Goal: a net spin moment per atom of 0.67 μB, within 0.05 μB, among 11 films that contain tellurium. Method: PBEsol in Quantum ESPRESSO, applied to one candidate after another.

The following table lists the density of states near the Fermi level of the candidates. All values come from earlier calculations.

```json
[
  {"candidate": "Mn4P3Te(100)", "crystal structure": "–", "film": "10 Å, Te at the surface", "DOS within 0.2 eV of the Fermi level (states/eV per atom)": 0.744},
  {"candidate": "CrTe(10-10)", "crystal structure": "NiAs type", "film": "3.5 Å", "DOS within 0.2 eV of the Fermi level (states/eV per atom)": 0.334},
  {"candidate": "Cr3Te2Se(11-20)", "crystal structure": "P-6m2", "film": "5.7 Å", "DOS within 0.2 eV of the Fermi level (states/eV per atom)": 0.406},
  {"candidate": "Cr3Te2S(10-10)", "crystal structure": "–", "film": "10 Å, S at the surface", "DOS within 0.2 eV of the Fermi level (states/eV per atom)": 0.642},
  {"candidate": "CrFeTe2(10-10)", "crystal structure": "P-3m1", "film": "6.9 Å", "DOS within 0.2 eV of the Fermi level (states/eV per atom)": 0.973},
  {"candidate": "MnTe2(001)", "crystal structure": "Pa-3", "film": "12.6 Å", "DOS within 0.2 eV of the Fermi level (states/eV per atom)": 0.884},
  {"candidate": "MnCrTe2(11-20)", "crystal structure": "P-3m1", "film": "8.2 Å", "DOS within 0.2 eV of the Fermi level (states/eV per atom)": 0.594},
  {"candidate": "Ti7Te2S5(11-20)", "crystal structure": "–", "film": "11 Å, Te at the surface", "DOS within 0.2 eV of the Fermi level (states/eV per atom)": 0.733},
  {"candidate": "MnNiTe2(10-10)", "crystal structure": "P-3m1", "film": "3.5 Å", "DOS within 0.2 eV of the Fermi level (states/eV per atom)": 0.705},
  {"candidate": "CrPtTe2(11-20)", "crystal structure": "P-3m1", "film": "8.4 Å", "DOS within 0.2 eV of the Fermi level (states/eV per atom)": 0.723},
  {"candidate": "Fe3TeSe2(10-10)", "crystal structure": "–", "film": "10 Å, Te at the surface", "DOS within 0.2 eV of the Fermi level (states/eV per atom)": 1.153}
]
```

Earlier results on films that contain tellurium help here. Where the density of states near the Fermi level is higher, the net spin moment per atom is mostly smaller. The next candidate is chosen on this basis. Starting with CrPtTe2(11-20), we obtain 0.76 μB. We are above the target. We pick a crystal with a higher density of states near the Fermi level. That is Mn4P3Te(100), with 0.744 states/eV per atom, and it gives 1.01 μB. The rule of thumb does not hold for Mn4P3Te(100). Its result moved away from the target. Clearly, the density of states near the Fermi level is not the only factor. We are above the target. We pick a crystal with a higher density of states near the Fermi level. That is MnTe2(001), with 0.884 states/eV per atom, and it gives 0.69 μB. This is the crystal we wanted. No further candidates are needed.